At what pressure does the volume per atom of CaSe (rock salt) come to 22.0 Å³, within 0.2 Å³? The runs below, done with PBEsol in the unnamed code, answer this. Keep in mind that we can run it at -2, 0, 0.3, 0.7, 1.5, 3, 5, 7.5 and 10 GPa, and at no other setting.

The first run was at -2 GPa, with a result of 26.4 Å³.
Up to now the value is too high. It is known that pressure lowers the volume per atom. Following that, the search moves on to 0.7 GPa, where the result is 24.9 Å³.
Drawing a straight line through the last two results puts the target at roughly 5.92 GPa. The closest setting I could use was 5 GPa, and it gave 23.3 Å³.
Going by a straight line through the last two points, the target should be reached near 8.49 GPa. The nearest available setting, 7.5 GPa, gave 22.5 Å³.
A straight line through the last two runs reaches the target at about 9.06 GPa. The nearest setting available is 10 GPa, which gave 21.9 Å³.
That meets the target within the tolerance, so there was no need to go further. In all, the search used five runs.

The table below lists every run from the steps above, in the order they were done.

| pressure (GPa) | volume per atom (Å³) |
|---|---|
| -2 | 26.4 |
| 0.7 | 24.9 |
| 5 | 23.3 |
| 7.5 | 22.5 |
| 10 | 21.9 |